The mean nearest-neighbour distance across crystals of three elements and the search for a chosen value

This section seeks, among 12 crystals of three elements, a crystal whose mean nearest-neighbour distance equals 2.58 Å to within 0.02 Å, with each candidate calculated in turn using PET-OMat-S as implemented in UPET. The search can draw on the mean atomic mass, known for every candidate and set out in the table below.

```
candidate,mean atomic mass (u)
HfNbN2 (Pmmn),74.85
GaAl3As4 (Pm-3m),56.29
Zr5AgSb3 (P6_3/mcm),103.25
Co2RhIr (Cm),103.25
TiSnS4 (Imma),49.14
MnNi2Pt3 (P2/m),126.26
HfSn3S8 (R-3m),65.92
Mn2ZnTe4 (spinel),97.95
CoNiSi (Pmn2_1),48.57
Zr4C3N (Pm-3m),51.87
Nb6PbS16 (Amm2),55.55
Cu2GeO4 (I4_1/amd),37.67
```

The choice of candidates is guided by earlier results for crystals of three elements, in which the mean nearest-neighbour distance is mostly larger where the mean atomic mass is higher.

For the first candidate, CoNiSi, the result is 2.31 Å. Since this is too low, a crystal with a higher mean atomic mass is taken next: HfSn3S8, with a mean atomic mass of 65.92 u, which gives 2.58 Å. It follows that this is the crystal being looked for, found after two runs.